# Exercise: setting the density of GePbAsP (R3m) by changing the pressure

At which pressure does the density of GePbAsP (R3m) reach 6.2 g/cm³, within 0.1 g/cm³? We answer this with PBE+D3(BJ) calculations in VASP. The settings you can choose from are 0, 2, 4 and 8 GPa, and nothing in between can be run.

The first run, at 0 GPa, gives 5.6 g/cm³.

We move to 2 GPa, since the value so far is too low and pressure raises the density. This run gives 5.9 g/cm³.

A straight line through the last two runs reaches the target at about 4.0 GPa. The nearest available setting is 4 GPa, which gives 6.2 g/cm³.

This is within the tolerance, so the search ends here.